### Crystals that contain nitrogen: selection of a crystal with a given maximum zone-centre phonon frequency without LO shift

For 15 crystals that contain nitrogen, the task is to find one whose maximum zone-centre phonon frequency without LO shift equals 1324.9 cm⁻¹ within 20.0 cm⁻¹, by calculating the maximum zone-centre phonon frequency without LO shift of single candidates in UPET 0.3.1 with PET-OMAD-S+D3(BJ). The mean nearest-neighbour distance of each candidate is known from earlier calculations and is listed below.

```
candidate          mean nearest-neighbour distance (Å)
Si2GeSn3N8 (Pm)                                  1.837
Y2ScInN4 (I4/mmm)                                2.288
YSc3InN5 (Cm)                                    2.208
ZrSi5N8 (Pm)                                     1.745
Y2Sc2AlN5 (R3m)                                  2.241
Al2In5As6N (Imm2)                                2.461
Sc2GaIn2N5 (R3m)                                 2.209
YScGaN3 (P3m1)                                   2.219
ZnSiN2 (R-3m)                                    1.971
YSc2Al3N6 (Amm2)                                 2.041
InB4As2N3 (Cm)                                   1.611
ZrRuN2 (R-3m)                                    2.157
TaNb2VN4 (Pmm2)                                  2.137
Hf3Ge3N8 (R-3m)                                  1.957
YSc2In2N5 (R3m)                                  2.270
```

Earlier results for crystals that contain nitrogen show that those with a larger mean nearest-neighbour distance mostly have a lower maximum zone-centre phonon frequency without LO shift. This is used to guide the choice of candidates.

1. A first calculation for Y2Sc2AlN5 gave a maximum zone-centre phonon frequency without LO shift of 665.1 cm⁻¹.
2. Being below the target, the result points to a smaller mean nearest-neighbour distance. For InB4As2N3 (mean nearest-neighbour distance 1.611 Å), the calculation gave 1322.8 cm⁻¹.

This is within the tolerance of the target, so this crystal is the one sought, and the search was ended after two runs.